This section describes a search among 10 crystals that contain gallium for a band gap of 3.787 eV, with a tolerance of 0.200 eV. Calculations are performed with SCAN+rVV10 in VASP, one candidate at a time.

The volume per atom of each candidate, known from earlier calculations, is listed below.

```
candidate  structure  volume per atom (Å³)
GaWBiO6         P312                  12.6
AlGa2InO6         Cm                  10.9
YGaO3           R-3c                  10.9
GaAgO2         I-42d                  13.4
GaBiSeO6        P312                  12.0
Al2GaInN4       P3m1                  11.8
Ga4SbAs2P      P-42m                  23.3
LaYGa2O6         R32                  11.3
Al2GaN3         Imm2                  10.7
AlGaSe2       I4/mcm                  23.3
```

Candidates are selected using a trend found in earlier results for crystals that contain gallium: those with a larger volume per atom mostly have a smaller band gap.

A first calculation is made for Al2GaInN4, yielding 1.437 eV. A smaller volume per atom is sought in the next candidate because the last result lies below the target. This leads to Al2GaN3, with 10.7 Å³, which gives 3.806 eV. The search ends here, since this crystal reaches the target of 3.787 eV within the tolerance after two runs.